Using SIESTA 5.4.2 with LDA, the minimum direct gap was computed candidate by candidate to find which of 13 crystals of space group C2/c comes to 3.994 eV within 0.100 eV. For reference, the table below lists the mean nearest-neighbour distance of all candidates, taken from earlier calculations.

| candidate | mean nearest-neighbour distance (Å) |
|---|---|
| Nb2O5 | 1.8703 |
| Sc2GaN3 | 2.1634 |
| Ta2O5 | 1.8875 |
| Ca2In2O5 | 2.1344 |
| PdP2 | 2.2457 |
| NaMgBO3 | 1.6717 |
| YTaO4 | 1.9514 |
| Sc2InN3 | 2.2027 |
| BiO2 | 2.1437 |
| SnF4 | 2.0504 |
| Sc2AlN3 | 2.1121 |
| MgGeO3 | 1.8058 |
| V2O5 | 1.7027 |

In earlier results for crystals of space group C2/c, a larger mean nearest-neighbour distance usually came with a smaller minimum direct gap. Candidates were selected with this in mind.

1. The search opens with Ca2In2O5, whose minimum direct gap comes out at 1.042 eV.
2. Below target. Next is NaMgBO3, chosen for its smaller mean nearest-neighbour distance (1.6717 Å), with the result 3.918 eV.

This crystal is therefore the one sought, and the search ends here.